Density of BaO (rock salt) as a function of share of Ba replaced by Cd

The question is this. At what share of Ba replaced by Cd does the density of BaO (rock salt) reach 6.8 g/cm³, within 0.1 g/cm³? We answer it with PBE calculations in VASP 6.6.1. We can only run the calculations at 0, 25, 50, 75 and 100 %.

Run one, at 100 %, returns 7.8 g/cm³. The first setting was the outermost one available. Its value was too high. So the remaining choices all lie on one side. We try 50 % next and obtain 6.4 g/cm³. A linear estimate from the last two points puts the target near 64 %. We run at 75 %, the closest setting on offer, and get 7.0 g/cm³. Settings 50 % and 75 % sit next to each other. Their results lie either side of 6.8 g/cm³. Neither falls within the tolerance. The best available is 75 %, at 7.0 g/cm³. Drawing a line between the two results gives about 67 %.

The table below lists every run described above, in the order in which they were made.

| share replaced (%) | density (g/cm³) |
|---|---|
| 100 | 7.8 |
| 50 | 6.4 |
| 75 | 7.0 |